The shortest interatomic distance of GaN (zinc blende) should come to 1.910 Å, within 0.004 Å. Runs with PBEsol in the unnamed code search for the isotropic strain that gives it. Calculations can be done at -3, -2.5, -1.5 and 0 % and at no other settings.

The search starts at 0 %, which gives 1.948 Å.

The value so far is too high. Since stretching the lattice lengthens the bonds, the next run uses −1.5 %, which gives 1.919 Å.

The last step moved toward the target but fell short, so the next run is at −2.5 %, further on. It gives 1.899 Å.

No setting meets the target 1.910 Å. The neighbouring settings −2.5 % and −1.5 % bracket it without either result falling within tolerance, and −1.5 % comes closest with 1.919 Å. Linear interpolation between them puts the target near −1.95 %.

In order of execution, the runs described above were:

| strain (%) | shortest distance (Å) |
|---|---|
| 0 | 1.948 |
| −1.5 | 1.919 |
| −2.5 | 1.899 |